Using PBEsol in Quantum ESPRESSO, we search for the biaxial strain in the (0001) plane that gives InAlN2 (R3m) a phonon-limited hole mobility at 300 K in the strained plane of 50.1 cm²/(V s), within 1.0 cm²/(V s). For the mobility, the bands were fitted to HSE06 in VASP, and the electron–phonon couplings come from a GGA in Quantum ESPRESSO. The settings available for the runs were -3, -1.5, 0, +1.5 and +3 %, and no others.

The first run, at -1.5 %, gives 58.4 cm²/(V s).

The value is above the target. With only one run we cannot tell which direction helps, so we try -3 % as well, which gives 50.7 cm²/(V s).

Since the result now agrees with the target within the tolerance, no further runs are needed.